We are looking for a crystal with a maximum zone-centre phonon frequency without LO shift of 244.4 cm⁻¹, give or take 10.0 cm⁻¹, among 11 crystals that contain molybdenum. Each candidate is calculated in turn with PET-OMat-S, using UPET 0.3.1.

The mean atomic mass is available for all the candidates, as follows.

| candidate | structure | mean atomic mass (u) |
|---|---|---|
| HfMoO5 | C2/m | 51 |
| NiMo | P4/nmm | 77 |
| Ga5Mo2 | P4/mbm | 77 |
| AgMo3 | Pm-3n | 99 |
| W3MoSi7Ge | Amm2 | 76 |
| Pt2MoSnS8 | C2/m | 72 |
| Co3IrMo4 | Pmm2 | 94 |
| WMo6 | C2/m | 109 |
| WMoN2 | I4mm | 77 |
| TiMoN | P3m1 | 53 |
| TiTaAlMo | F-43m | 88 |

The choice is steered by earlier results for crystals that contain molybdenum, in which mean atomic mass and maximum zone-centre phonon frequency without LO shift mostly move in opposite directions, a higher mean atomic mass going with a lower maximum zone-centre phonon frequency without LO shift. A first run on TiTaAlMo returns a maximum zone-centre phonon frequency without LO shift of 316.7 cm⁻¹. That is too high, so a crystal with a higher mean atomic mass is next: Co3IrMo4, whose mean atomic mass is 94 u. It gives 247.9 cm⁻¹. This crystal meets the target of 244.4 cm⁻¹, so no further candidates need checking.